In this exercise, we search 10 crystals of space group R3m for one with a volume per atom of 11.717 Å³, to within 0.800 Å³. Each candidate is calculated separately with r2SCAN in the unnamed plane-wave code. For every candidate, the mean atomic mass is known in advance. Here are the values:

| candidate | mean atomic mass (u) |
|---|---|
| NbSiC2 | 36 |
| ZnSnO2 | 54 |
| Hg5Se4S | 135 |
| HgZnTe2 | 130 |
| Zn2Cd3Te5 | 111 |
| ZnCuO2 | 40 |
| TiCrCN | 31 |
| Al2CS | 25 |
| Ti3Cu7Mo3 | 67 |
| Sr2AgPt | 120 |

Among crystals of space group R3m, earlier results show the volume per atom mostly rising with the mean atomic mass: a higher mean atomic mass usually means a larger volume per atom. This guides the search. Our first run is for Hg5Se4S, which gives 28.837 Å³. That is too high, so the next candidate should have a lower mean atomic mass: Ti3Cu7Mo3, with 67 u. It gives 13.428 Å³. The last two results, joined by a straight line, point to a mean atomic mass of about 59 u. Among those left, ZnSnO2 is closest at 54 u. It gives 14.907 Å³. Unexpectedly, ZnSnO2 lands further from the target than before. The mean atomic mass alone does not decide the result. We keep searching. We need a lower result, which points to a lower mean atomic mass. ZnCuO2, with 40 u, gives 11.465 Å³. We are within the tolerance now, so the search stops here with this crystal after four runs.